Looking through crystals of space group P-6m2 for a crystal with a given formation energy

The task is to find, among 14 crystals of space group P-6m2, a crystal with a formation energy of −1.1272 eV/atom, within 0.0600 eV/atom. Each candidate is calculated in turn with PBE in CP2K.

The candidates and their mean atomic mass, which is known in advance, are as follows.

```
candidate   mean atomic mass (u)
ScNbFe4                     60.2
Mn2TeSe                     79.1
CdNi2Au2Ge                 116.1
Al3Co2Cu3                   48.7
AlGaIn2Se6                  80.0
Sc2GaInO6                   37.0
Pt2SeS                     125.3
MgVHg6                     159.8
Zr2NCl                      58.0
IrRu5                      116.3
ZrHfCN                      73.9
Mn6PdIr                     78.5
TaNb4N5                     62.3
TaWMo2As4                  107.0
```

Earlier results for crystals of space group P-6m2 show that those with a higher mean atomic mass mostly have a higher formation energy. We use this to guide the choice.

1. The first candidate is CdNi2Au2Ge, with a formation energy of 0.0203 eV/atom.
2. We need to come down, so we try a lower mean atomic mass: TaNb4N5 at 62.3 u, which gives −1.1562 eV/atom.

With this result within the tolerance, we have found our crystal after two runs in total.